For Ag (hcp), the goal is a product of resistivity and mean free path of 7.919 ×10⁻¹⁶ Ω m² within 0.005 ×10⁻¹⁶ Ω m², and the pressure that gives it is sought through LDA calculations in SIESTA. The available settings were limited to 0, 1.5, 3 and 4.5 GPa.

At 4.5 GPa, the first run yields 7.836 ×10⁻¹⁶ Ω m².

Starting at the edge of the range produced a result that was too low. The search therefore continues on the one remaining side with 3 GPa, for which the calculation gives 7.878 ×10⁻¹⁶ Ω m².

Linear estimation from the last two runs gives about 1.5 GPa. At 1.5 GPa, the closest setting available, the result is 7.917 ×10⁻¹⁶ Ω m².

That result lies close enough to 7.919 ×10⁻¹⁶ Ω m², so no further run is needed.

Below, the runs are collected in the order in which they were performed.

| pressure (GPa) | resistivity × mean free path (×10⁻¹⁶ Ω m²) |
|---|---|
| 4.5 | 7.836 |
| 3 | 7.878 |
| 1.5 | 7.917 |